We have 9 crystals of space group R3m. We want one with an effective electron mass of 0.16 mₑ, give or take 0.01 mₑ. Each candidate is calculated separately with r2SCAN+D4 in VASP 6.6.1. The crystal structures were relaxed before these calculations. This was done with another method, PBEsol.

We already know the minimum direct gap for every candidate from earlier calculations. Here they are.

```
candidate  minimum direct gap (eV)
AlBN2                          4.5
GaAlN2                         3.2
NaBiSeS                        1.8
NaSbSeO                        2.0
Mg3Al2O6                       4.5
AlB4N5                         4.5
Al4AsP3                        2.6
InAlN2                         1.3
KLaBrN                         2.8
```

Here is a useful pattern from earlier results. Among crystals of space group R3m, the effective electron mass is mostly larger when the minimum direct gap is larger. This guides the search.

Our first choice is GaAlN2. For it we obtain 0.24 mₑ.

This result is too high. So we pick a crystal with a smaller minimum direct gap. We choose Al4AsP3, whose minimum direct gap is 2.6 eV. It gives 0.33 mₑ.

Here the rule of thumb fails. Al4AsP3 moved us away from the target. The minimum direct gap does not explain everything. We continue. A smaller minimum direct gap should lower the result, so InAlN2 (1.3 eV) follows and gives 0.16 mₑ.

That is a match. The crystal meets the target of 0.16 mₑ, and the search ends after three runs.